To find the pressure at which the lattice parameter a of InPd (CsCl type) comes to 3.25 Å, give or take 0.01 Å, I did a series of r2SCAN runs in GPAW. Runs are possible at 0, 3, 6 and 9 GPa and at no other settings.

At 0 GPa the result is 3.27 Å.

The result so far is too high. Since pressure usually shortens the lattice parameters, I moved to 3 GPa, which gives 3.25 Å.

That is within the tolerance, so the search ends here.